# Screening crystals that contain magnesium for a target shear modulus

The question is which of 13 crystals that contain magnesium reaches a shear modulus of 41.89 GPa within 3.00 GPa. Calculations with SevenNet-0 in SevenNet address one candidate at a time.

The table below lists the formation energy of every candidate, taken from earlier calculations.

| candidate | formation energy (eV/atom) |
|---|---|
| MgZn4CdO6 (R3) | −1.586 |
| MgZn6CdO8 (Pm) | −1.552 |
| Mg4Te2SeS (C2/m) | −1.021 |
| Mg4Zn4Se3S5 (R3m) | −1.037 |
| Mg6CdSn (P4/mmm) | −0.090 |
| Mg5SnO6 (C2/m) | −2.283 |
| Mg6TeSe5 (P3m1) | −1.182 |
| Mg3HgS4 (Cm) | −1.078 |
| Mg4CdO5 (Cm) | −2.311 |
| MgAs2O6 (P-42_1m) | −1.479 |
| MgCdB4C4 (P2/m) | −0.042 |
| Mg2Hg3SeS4 (R3m) | −0.605 |
| Mg5CuO6 (C2/m) | −2.337 |

Guide for the choice: in earlier results on crystals that contain magnesium, those with a higher formation energy mostly had a lower shear modulus.

The search begins with Mg6CdSn, which gives 6.79 GPa. Below target. Mg6TeSe5, whose formation energy is lower at −1.182 eV/atom, gives 16.90 GPa. That is too low. Next comes a crystal with a lower formation energy: Mg5SnO6, at −2.283 eV/atom. It gives 43.68 GPa. With a target of 41.89 GPa, this crystal meets the criterion, and no further crystals are needed.